The question here is at which pressure the density of CaCO3 (R-3c) reaches 2.775 g/cm³, within 0.009 g/cm³. We'll answer it with r2SCAN calculations in VASP. The runs are limited to 0, 2, 4 and 6 GPa, with nothing in between.

First try: 0 GPa, which gives 2.704 g/cm³. We know that pressure raises the density. With the current value too low, the sensible next step is 4 GPa, and that gives 2.830 g/cm³.

A straight line through the last two runs hits the target at about 2.3 GPa. The nearest setting we can use is 2 GPa, which gives 2.771 g/cm³. This is close enough to 2.775 g/cm³, within the tolerance, so the search is done after three runs.

Here are all the runs from above, in the order we did them.

| pressure (GPa) | density (g/cm³) |
|---|---|
| 0 | 2.704 |
| 4 | 2.830 |
| 2 | 2.771 |